**Pressure as a control parameter for the mean nearest-neighbour distance of SrMnSi2 (I4/mmm)**

The pressure at which the mean nearest-neighbour distance of SrMnSi2 (I4/mmm) reaches 2.63 Å, within 0.01 Å, was determined from PBE calculations performed with VASP. The available settings are restricted to 0, 2, 4 and 8 GPa.

A value of 2.61 Å resulted from the initial run at 4 GPa.

The value obtained so far was too low. Since pressure usually brings the atoms closer together, the search moved to 2 GPa, which gave 2.63 Å.

The target of 2.63 Å is thus met within the tolerance, and the search was concluded after two runs.